The minimum direct gap of Mg4TeSe3 (R3m) depends on the thickness of a film with (11-20) faces. Using HSE06 in VASP, we search for the setting that brings it to 3.176 eV, within 0.009 eV. The calculations use structures that had previously been relaxed with PBE. The setup permits calculations at 4.3, 6.5, 8.7 and 10.8 Å, and no other values can be chosen.

We begin at 10.8 Å and obtain 2.987 eV.

An extreme setting was tried first. Its result falls short of the target, which leaves settings on one side only. Next: 8.7 Å, with 3.153 eV.

The direction is correct, yet the step was too small. We proceed to 4.3 Å and obtain 3.865 eV.

The runs at 4.3 Å and 8.7 Å fall on either side of the target, so we continue at 6.5 Å and obtain 3.175 eV.

With this value the target of 3.176 eV is met within the tolerance, and the search is finished.

A complete list of the runs, given in the order in which they were performed, appears in the table below.

| thickness (Å) | minimum direct gap (eV) |
|---|---|
| 10.8 | 2.987 |
| 8.7 | 3.153 |
| 4.3 | 3.865 |
| 6.5 | 3.175 |